A search over the pressure for the density of Mg2CdFeO4 (P4/mmm)

The density of Mg2CdFeO4 (P4/mmm) depends on the pressure, and the task is to find the setting at which it equals 5.08 g/cm³ within 0.02 g/cm³. All calculations use PBEsol in VASP 6.6.1. Runs can be carried out only at 0, 2.5, 5, 7.5 and 10 GPa, so the answer has to be found among these settings.

The initial run is made at 0 GPa and gives 5.01 g/cm³. Pressure raises the density, as is known from physics. With the current value too low, this fixes the side on which the next setting lies, and 2.5 GPa was therefore run. Its result was 5.13 g/cm³. No available setting meets the target. The neighbouring settings 0 GPa and 2.5 GPa give results on either side of 5.08 g/cm³, but both lie outside the tolerance. Of the two, 2.5 GPa comes closer, with 5.13 g/cm³, and a linear interpolation between them places the target at about 1.5 GPa.